Which of the crystals that contain molybdenum has the wanted minimum direct gap

Below, 9 crystals that contain molybdenum are examined one at a time until one has a minimum direct gap within 0.080 eV of 0.796 eV. Each minimum direct gap is calculated with LDA in Quantum ESPRESSO. The atomic positions and cell shapes were taken from a prior relaxation with PBEsol. The table below gives the mean atomic mass of every candidate, which is known beforehand.

| candidate | structure | mean atomic mass (u) |
|---|---|---|
| WMoO6 | P4/n | 47 |
| W3MoO12 | P4/mmm | 52 |
| Sr2MgMoO6 | I4/m | 39 |
| W2MoO9 | P-3m1 | 51 |
| NaLiHfMoO6 | R3 | 40 |
| Li12MoTeN8 | P-4m2 | 19 |
| LiInMoO4 | Cm | 40 |
| Mg2CrMoO8 | Amm2 | 27 |
| Sr2CaMoO6 | I4/m | 41 |

For crystals that contain molybdenum, earlier results suggest that a higher mean atomic mass usually comes with a smaller minimum direct gap, and the search follows this. Starting with Mg2CrMoO8, we obtain 2.589 eV. The value is too high, which points to a higher mean atomic mass. The next choice, WMoO6 at 47 u, yields 0.830 eV. So this is the crystal that was looked for, and no further candidates need to be checked.